Reaching a target density in PbS (rock salt) by varying the share of Pb replaced by Sn

At which share of Pb replaced by Sn does the density of PbS (rock salt) come to 5.338 g/cm³, within 0.100 g/cm³? This is determined here by calculations with PBEsol, carried out in GPAW. Runs can be performed at 0, 25, 50, 75 and 100 %, and at no settings in between.

The search begins at 75 %, with a result of 5.971 g/cm³.

The value is above the target. Since one run alone does not indicate the direction, a second calculation follows at 50 %, yielding 6.580 g/cm³.

Since the change was in the wrong direction, the next calculation goes to the other side, to 100 %, and gives 5.328 g/cm³.

At 100 %, the calculation gives 5.328 g/cm³, which meets the target of 5.338 g/cm³. In total, three runs were needed.

If one interpolates between the runs, 5.338 g/cm³ is obtained exactly at approximately 99.6 %.

Each run mentioned above appears in the table that follows, in the order in which it was performed.

\begin{tabular}{lr}
\hline
share replaced (\%) & density (g/cm³) \\
\hline
75 & 5.971 \\
50 & 6.580 \\
100 & 5.328 \\
\hline
\end{tabular}